Using SevenNet with SevenNet-0, we calculate the maximum zone-centre phonon frequency without LO shift of 13 crystals of space group Imm2, one at a time, looking for a value of 518.3 cm⁻¹ within 20.0 cm⁻¹.

Earlier calculations give the bulk modulus of each candidate, as listed in the table below.

```
candidate	bulk modulus (GPa)
Nb2PbS	138.23
Zn3Hg2Se5	49.11
TaW3Si7Ge	192.67
AlGaCu2O4	161.62
VW3Si7Ge	199.96
NbW3Si7Ge	190.96
TaNb5N6	321.89
HfTiCrN3	261.31
ScTa2GaO8	190.23
BaRu2PbO6	132.82
VWN2	324.22
Cd2PbTe2Se	32.95
MgHg2Te2S	36.45
```

For crystals of space group Imm2, previous calculations suggest that the bulk modulus and the maximum zone-centre phonon frequency without LO shift tend to rise together. We choose the next candidate on that basis. First, Zn3Hg2Se5 is calculated, giving a maximum zone-centre phonon frequency without LO shift of 194.3 cm⁻¹. The result is below the target, so we move to a crystal with a higher bulk modulus. We choose VW3Si7Ge (199.96 GPa), which gives 360.7 cm⁻¹. This is too low, so the next candidate should have a higher bulk modulus: HfTiCrN3, with 261.31 GPa. It gives 506.0 cm⁻¹. This is the crystal we were looking for, so the search stops here.